Out of 9 films that contain germanium, one is sought whose surface energy equals 2.383 J/m² within 0.070 J/m². The surface energy is computed candidate by candidate with PET-OMAD-S+D3(BJ) in UPET 0.3.1.

Earlier calculations give the mean nearest-neighbour distance of each candidate. The values are listed below.

| candidate | crystal structure | film | mean nearest-neighbour distance (Å) |
|---|---|---|---|
| Sc2GeTe2Se2(100) | Imm2 | 11.2 Å | 2.614 |
| GeO2(0001) | P3_121 | 5.6 Å | 1.700 |
| Ge3N4(0001) | P6_3/m | 7.7 Å | 1.791 |
| Ru2SiGe(100) | P2_1 | 9.5 Å | 2.428 |
| ZrGeO4(001) | I4_1/a | 10.5 Å | 1.830 |
| AlGeP(11-20) | P3m1 | 3.9 Å | 2.327 |
| ZnGeN2(010) | P2_1/c | 15.9 Å | 1.864 |
| Sr2Ca2SiGe(100) | Pmn2_1 | 4.9 Å | 2.932 |
| MgGeSe3(11-20) | R3c | 6.6 Å | 2.387 |

Among films that contain germanium, a larger mean nearest-neighbour distance mostly goes with a smaller value of the surface energy, according to earlier results. The search uses this relation.

First, Sc2GeTe2Se2(100) is examined. Its surface energy is 0.542 J/m². The target lies above this value. The next crystal should have a smaller mean nearest-neighbour distance, and Ge3N4(0001), at 1.791 Å, is chosen. Its result is 2.412 J/m². With this result the sought crystal is found. The search is complete.